## Picking a crystal by minimum direct gap from among crystals of four elements

Which of these 9 crystals of four elements has a minimum direct gap of 1.22 eV? We accept anything within 0.07 eV and check candidates one by one with LDA calculations in CP2K.

From earlier calculations, we already know the volume per atom of each candidate:

| candidate | structure | volume per atom (Å³) |
|---|---|---|
| CsKMgTe2 | P-4m2 | 39.8 |
| AlGaCu2S4 | I-4 | 17.7 |
| Al2GaInN4 | P-42m | 11.6 |
| Cd6Te2SeS3 | Pmm2 | 27.8 |
| SnPbSeC | P3m1 | 24.2 |
| ScAl2In2N5 | C2/m | 10.5 |
| CdPbSeS | R3m | 23.4 |
| YTi2AgO6 | I-42m | 10.7 |
| ZrTiPb2O6 | Pmm2 | 13.2 |

We can use a trend from earlier results: among crystals of four elements, when the volume per atom goes up, the minimum direct gap mostly goes down. So when the minimum direct gap should be smaller, we pick a candidate whose volume per atom is larger.

Starting with Al2GaInN4, the minimum direct gap is 2.09 eV. The result exceeds the target, so a larger volume per atom is needed. SnPbSeC has 24.2 Å³ and gives 0.45 eV. The linear estimate from the last two results is a volume per atom of about 18.3 Å³. We take AlGaCu2S4 (17.7 Å³), the closest one left, and get 1.25 eV. So this crystal is the one we wanted, and we are done.